**Which pressure gives Cu3Pt (Cu3Au type) the mean nearest-neighbour distance I want**

At which pressure does the mean nearest-neighbour distance of Cu3Pt (Cu3Au type) reach 2.604 Å, within 0.001 Å? I answered this with MEAM calculations in LAMMPS. The only settings available for runs are 0, 1.5, 3 and 4.5 GPa.

I started at 0 GPa, which gives 2.620 Å.

The result so far is too high. Since pressure usually brings the atoms closer together, I moved to 3 GPa, which gives 2.604 Å.

This meets the target of 2.604 Å within the tolerance, and I stopped after two runs.